## Finding the strain along [100] under uniaxial stress that gives TaWMo (Fmm2) a target Fermi velocity

We ask at which strain along [100] under uniaxial stress the Fermi velocity of TaWMo (Fmm2) reaches 7.70 ×10⁵ m/s, within 0.03 ×10⁵ m/s, and answer with PBE calculations in SIESTA. Runs are available at -3, -1.5, 0, +1.5 and +3 % and at no other setting.

We start at 0 % and obtain 7.47 ×10⁵ m/s. The value lies below the target. With only one run, the direction is unclear, so a second run at +3 % follows and gives 7.12 ×10⁵ m/s.

The last two runs define a straight line that hits the target at about −2.0 %. We calculate at the nearest available setting, −1.5 %, which gives 7.61 ×10⁵ m/s. The linear estimate from the last two runs points to about −2.3 %, so we run at −3 %, the closest available setting. It yields 7.68 ×10⁵ m/s. The value is close enough to the target, so the search concludes after four runs.